Our goal here is an in-plane stress of −9.217 GPa for WMoSeS3 (P3m1), within 0.800 GPa. We vary the biaxial strain in the (0001) plane and calculate each setting with PBE+D3(BJ) in VASP. We can only run calculations at -3, -1.5, +1.5 and +3 %, so those are the settings we have to work with.

The first run, at +3 %, gives 7.426 GPa.

Right now we are too high. Here the physics helps: more stretching needs more tensile stress. That points us to +1.5 %, which gives 3.918 GPa.

If we draw a straight line through the last two points, it reaches the target near −4.1 %. We run the closest available setting, −3 %, and get −9.289 GPa.

We now hit −9.217 GPa within the tolerance, which finishes the search after three runs.

Here are all the runs we just went through, in the order we made them.

```
strain (%)  in-plane stress (GPa)
3                           7.426
1.5                         3.918
−3                         −9.289
```